Finding the pressure at which Li2Te (antifluorite) reaches a target density

Question: at which pressure does the density of Li2Te (antifluorite) reach 3.894 g/cm³, within 0.020 g/cm³? Calculations with PET-OMat-S in UPET answer it. Runs are possible only at 0, 1.5, 3 and 4.5 GPa.

At 0 GPa, the first result is 3.404 g/cm³. The value so far is too low. Since pressure raises the density, the next run uses 3 GPa. It gives 3.752 g/cm³. The last two runs, joined by a straight line, point to about 4.2 GPa. The next run, at 4.5 GPa, the nearest available setting, gives 3.898 g/cm³. That is within the tolerance. The search ends after three runs.